At which strain along [100] under uniaxial stress does the volume per atom of SiGe2SnO8 (Cmmm) reach 9.47 Å³, within 0.01 Å³? This is determined by calculations with LDA in SIESTA. No settings other than -1.5, -1, -0.5 and 0 % were considered in the calculations.

A first run is made at 0 %. It gives 9.54 Å³.

The next run used −0.5 %, which gave 9.50 Å³. This setting was chosen on the side indicated by physics, since stretching a crystal usually gives it more volume and the preceding value was too high.

The target is estimated at about −0.88 % by a straight line through the two latest runs. The nearest setting that can be used is −1 %, and it gives 9.47 Å³.

This value lies within the tolerance, so the search was concluded after three runs.

A complete record of the runs, arranged in the order in which they were made, is given in the table below.

```
strain (%),volume per atom (Å³)
0,9.54
-0.5,9.50
-1,9.47
```